**Search over biaxial strain in the (0001) plane for a set volume per atom in SiC (P6_3mc)**

For SiC (P6_3mc), the biaxial strain in the (0001) plane is varied until the volume per atom comes within 0.030 Å³ of 10.887 Å³. All runs use PET-OMat-S in UPET 0.3.1. The choice of setting is limited to -1, 0, +1 and +2 %.

First run: 10.492 Å³ at 0 %. The last result was too low. The choice of the next setting follows from the fact that stretching a crystal usually gives it more volume. That setting is +1 %. It yields 10.685 Å³.

By a straight line through the last two results, the target lies at about +2.0 %. +2 % is the nearest setting that can be used. It gives 10.880 Å³. The result meets the target within the tolerance. No further runs are needed.